Finding the thickness of a film with (010) faces at which Zr4CN (Cmmm) reaches a target density of states near the Fermi level

We now ask at which thickness of a film with (010) faces the density of states near the Fermi level of Zr4CN (Cmmm) reaches 0.98 states/eV per atom, to within 0.01 states/eV per atom, and we answer this with calculations using PBEsol in VASP. In answering this, we are restricted to the settings at which a run can be made, namely 3.8, 7.7, 11.5 and 15.3 Å.

Our first run is made at 11.5 Å and returns 0.80 states/eV per atom.

We are below the target and need a second point to see which way to go. At 3.8 Å the calculation gives 0.98 states/eV per atom. That falls within the tolerance, so no further runs are needed, and the search is complete after two runs.